Here 11 films with (11-20) faces that contain tellurium are screened for an electron affinity of 2.94 eV, within 0.05 eV. The electron affinity of each candidate is computed separately with PBE in CP2K. Earlier calculations provide the band gap of the candidates. The following table summarises them.

| candidate | crystal structure | film | band gap (eV) |
|---|---|---|---|
| GeTe(11-20) | R3m | 10.5 Å | 0.677 |
| GeSnTeSe(11-20) | R3m | 6.4 Å | 0.540 |
| CdPbTe2(11-20) | R-3m | 9.0 Å | 0.721 |
| Cd5Te4Se(11-20) | R3m | 4.6 Å | 1.971 |
| CdHgTeSe(11-20) | – | 9 Å, Te at the surface | 1.186 |
| MgCdTe2(11-20) | P3m1 | 9.3 Å | 2.009 |
| Y2Te2O(11-20) | P-6m2 | 8.0 Å | 0.880 |
| AlAgTe2(11-20) | R-3m | 4.1 Å | 2.356 |
| Zn5TeSe2S2(11-20) | R3m | 4.0 Å | 2.718 |
| CdSnTe2(11-20) | R-3m | 8.9 Å | 0.307 |
| YCuTeO(11-20) | P3m1 | 6.0 Å | 1.371 |

Earlier results for films with (11-20) faces that contain tellurium show that those with a larger band gap mostly have a smaller electron affinity. This guides the choice of candidates.

GeSnTeSe(11-20) is calculated first. The result is 4.15 eV. The result is above the target. The next candidate, AlAgTe2(11-20), has a larger band gap of 2.356 eV and gives 2.91 eV. The result meets the target of 2.94 eV within the tolerance. This crystal is the one sought, and the search ends after two runs.